Target: an electron affinity of 4.256 eV, within 0.040 eV. Candidates: 9 sheets that contain antimony. Method: r2SCAN+D3(BJ) in VASP, one candidate per run.

The table lists the band gap for each candidate, taken from earlier calculations.

```
candidate                       form  band gap (eV)
SbPO4                   single layer           5.02
Sb2Te3                      3 layers           0.49
Bi2Sb2Te5Se                 2 layers           0.63
Sb2TeSe2     turned 180°, Se over Te           0.77
SbAsI6                  single layer           2.28
BSb                     single layer           0.45
Sb4Te5Se                    3 layers           0.44
Bi3SbTe6                single layer           1.14
InSbS                   single layer           2.16
```

Among sheets that contain antimony, earlier results link a larger band gap to a smaller electron affinity in most cases. The search uses this. The search starts with Sb4Te5Se, which gives 4.354 eV. Since the result lies above the target, Bi2Sb2Te5Se comes next, with a larger band gap of 0.63 eV. Its value is 4.481 eV. The result for Bi2Sb2Te5Se moved away from the target, against the rule of thumb, so the band gap is not all that counts. The search goes on. A larger band gap should lower the result, so Bi3SbTe6 (1.14 eV) follows and gives 4.270 eV. This crystal fits the target, and no further candidates are needed.